**Cs2NaAuCl6 (I4/mmm): the pressure at which a target effective electron mass is reached**

The question is at which pressure the effective electron mass of Cs2NaAuCl6 (I4/mmm) reaches 1.03 mₑ, within 0.05 mₑ. It is answered by PBE+D3 calculations in CP2K 2026.2. Prior to these calculations, the structures were relaxed with PBE. The runs are restricted to 0, 1.5, 3 and 6 GPa.

First, 0 GPa is tried. This gives 1.80 mₑ. Too high a value was returned by the first run, made at an extreme setting. This left settings on a single side, of which 1.5 GPa was taken next. It gave 1.30 mₑ. The linear estimate from the last two runs is about 2.3 GPa. At 3 GPa, the closest setting available, 1.03 mₑ is obtained. With this, the target of 1.03 mₑ is met within the tolerance, and the search is ended.